For Si5GeC4 (Cm), we look for the biaxial strain in the (001) plane that brings the mean nearest-neighbour distance to 1.9547 Å, allowing a tolerance of 0.0009 Å. Each run is a calculation with PBEsol in GPAW. The calculations are limited to a fixed set of settings, namely 0, +0.8, +1.6 and +2.4 %, and no values in between are available.

Starting at 0 %, we find 1.9412 Å. The value so far is too low. Since stretching a crystal usually moves its atoms apart, the next setting should lie on the side this indicates, and so we take +1.6 %, which gives 1.9548 Å.

The result is close enough to the target of 1.9547 Å, and no further runs are needed. If we interpolate between the runs, the value of exactly 1.9547 Å falls near +1.588 %.